Among 10 crystals of two elements, which one reaches a minimum direct gap of 1.94 eV within 0.10 eV? The minimum direct gap is calculated for a single candidate at a time, using HSE12s in VASP. We took the crystal structures as relaxed beforehand with r2SCAN+D3(BJ). The mean atomic mass of each candidate is already known and is listed below.

```
candidate  structure  mean atomic mass (u)
CS2           rutile                  25.4
AlSe           P-6m2                  53.0
GaSe           P-6m2                  74.3
Se2C          rutile                  56.7
SiTe2           Ibam                  94.4
SiS2            Ibam                  30.7
InSe           P-6m2                  96.9
Te2C          rutile                  89.1
GaTe            C2/m                  98.7
SiSe2           Ibam                  62.0
```

Earlier results for crystals of two elements show that those with a higher mean atomic mass mostly have a smaller minimum direct gap, and we use this to guide the choice. We start with GaTe, which gives 1.69 eV. That is too low, so next comes a crystal with a lower mean atomic mass: SiTe2, whose mean atomic mass is 94.4 u. It gives 0.88 eV. The result for SiTe2 moved away from the target, against the rule of thumb, so the mean atomic mass is not all that counts. We carry on with the search. To bring the result up, we choose GaSe, whose mean atomic mass is lower at 74.3 u. The calculation gives 1.97 eV. So GaSe is the crystal we were looking for, with 1.97 eV, found after three runs.